This section searches 15 crystals that contain indium for one with a minimum direct gap of 2.712 eV, within 0.080 eV, calculating one candidate at a time with G0W0@PBEsol in VASP. Before these calculations, all structures had been relaxed with PBE. Already available for all candidates is the mean atomic mass, listed here.

```
candidate          mean atomic mass (u)
GaInCu2O4 (P-3m1)                    47
AlInCu2O4 (P-3m1)                    42
GaInN2 (P-4m2)                       53
GaInO3 (P6_3/mmc)                    47
Sc2AlInN4 (Cm)                       36
YIn2N3 (Immm)                        60
InPS3 (Immm)                         48
Al2GaInO6 (Cm)                       33
AlIn3N4 (P3m1)                       53
Al2InP3 (Pmm2)                       44
Al2InAs3 (Imm2)                      66
AlGa2In3N6 (P31m)                    50
Al2GaInN4 (P3m1)                     37
InB3N4 (P-6m2)                       25
InAlSb2 (P-4m2)                      96
```

Earlier results for crystals that contain indium show that those with a higher mean atomic mass mostly have a smaller minimum direct gap. This guides the choice of candidates.

First comes Al2GaInO6, whose minimum direct gap comes out as 4.049 eV. Too high. Moving to a higher mean atomic mass, the next choice is GaInN2 (53 u), which yields 0.754 eV. Linear estimate from the last two results: a mean atomic mass of about 41 u. Nearest among those left is AlInCu2O4 with 42 u. Its result is 2.352 eV. Next is Al2GaInN4, with a mean atomic mass of 37 u, closest among the remaining candidates to the estimate of 40 u from a straight line through the last two results. It gives 2.032 eV. Contrary to the rule of thumb, the result for Al2GaInN4 is further from the target. The mean atomic mass alone does not settle the matter, and the search proceeds. With the value below the target, Sc2AlInN4 is tried next for its lower mean atomic mass of 36 u. The result is 2.671 eV. That is close enough to 2.712 eV, so the search stops after five runs.